Which of these 10 crystals that contain aluminium comes to a band gap of 1.2 eV within 0.1 eV? Candidates are taken one at a time, with HSE06 calculations in the unnamed code. These runs used structures relaxed previously with r2SCAN. Known values of mean atomic mass for all candidates:

| candidate | structure | mean atomic mass (u) |
|---|---|---|
| AlGaCo2 | Heusler | 53.64 |
| Ti6Ta5NbAl12 | I4/mmm | 67.03 |
| Al2Ga2InP5 | Imm2 | 46.31 |
| AlGa2Sb2As | Imm2 | 80.81 |
| AlIn3As2P2 | R3m | 72.90 |
| AlCu2Mo3 | P4/mmm | 73.65 |
| ZnAlInO4 | Imma | 38.74 |
| Al3GaInP5 | R3m | 42.04 |
| AlPSe2S2 | C2 | 46.67 |
| Ta2AlW | P4_2/mmc | 143.18 |

The choice is steered by earlier results for crystals that contain aluminium, in which mean atomic mass and band gap mostly move in opposite directions, a higher mean atomic mass going with a smaller band gap.

1. First up is ZnAlInO4, which gives 3.9 eV.
2. As the result is above the target, the next candidate should have a higher mean atomic mass. AlGa2Sb2As, at 80.81 u, comes out at 1.3 eV.

This is the crystal we were looking for, so the search stops here.